The question addressed was at which biaxial strain in the (110) plane the minimum direct gap of MgO (rock salt) attains 7.00 eV, within 0.03 eV. It was answered by PBE0@PBE calculations performed with GPAW. The crystal structures had been relaxed beforehand with PBEsol. Runs are available at -1, 0, +1 and +2 % only.

The first run, at 0 %, gave 7.20 eV. The first value lies above the target. To establish which way to proceed, a second run was carried out at +1 %. The result was 6.98 eV.

The target of 7.00 eV is thus met within the tolerance, and the search is ended after two runs. Interpolation between the runs places the exact target of 7.00 eV at about +0.91 %.